Target: a longitudinal speed of sound of 5.484 km/s, within 0.050 km/s. Candidates: 15 crystals of space group Cmmm that contain platinum. Method: PET-OMat-S in UPET 0.3.1, one candidate per run. Values of mean nearest-neighbour distance for each candidate, from earlier calculations, are listed below.

```
candidate	mean nearest-neighbour distance (Å)
Fe2Ni9Pt	2.48
Al6CuPt3Ir2	2.65
MnCr2Ni2Pt3	2.64
CoNiPt2	2.65
LaPdPt4	2.78
Rb2Pt3Se2S2	2.72
YNi2Pt3	2.62
Al4NiPt2Ru	2.57
MnNi2Pt	2.60
Fe9Pt2Ge	2.59
NiCu2Pt	2.60
LaCuPt4	2.72
Al6CuPt3Rh2	2.64
MnFe6Pt	2.47
LaCu2Pt3	2.69
```

Among crystals of space group Cmmm that contain platinum, a larger mean nearest-neighbour distance has mostly been found together with a lower longitudinal speed of sound in earlier results. This trend is used to select candidates.

For LaPdPt4, the first candidate, the calculated longitudinal speed of sound is 4.094 km/s. The result falls short of the target. The next candidate has a smaller mean nearest-neighbour distance: MnCr2Ni2Pt3 (2.64 Å), which gives 4.586 km/s. Below target. Next is Al4NiPt2Ru, with a smaller mean nearest-neighbour distance (2.57 Å). Result: 5.180 km/s. Too low. Moving to a smaller mean nearest-neighbour distance, the next run is Fe2Ni9Pt (mean nearest-neighbour distance 2.48 Å), with a result of 5.504 km/s. This is the required crystal. The search is complete after four runs.